At what biaxial strain in the (11-20) plane does the mean nearest-neighbour distance of ZnSnO3 (R3c) come to 2.0120 Å, within 0.0006 Å? This is answered by calculations with HSE06, carried out in VASP 6.6.1. The settings covered by the runs are -0.75, 0, +0.75 and +1.5 %. No other settings can be checked with this data.

The first run, at -0.75 %, gives 2.0053 Å. At this point the value is too low. The search continues on the side given by the fact that stretching a crystal usually moves its atoms apart, which leads to +0.75 % and a result of 2.0141 Å. The results at -0.75 % and +0.75 % enclose the target. The run at 0 %, between them, gives 2.0117 Å. This is within the tolerance, and the search ends after three runs.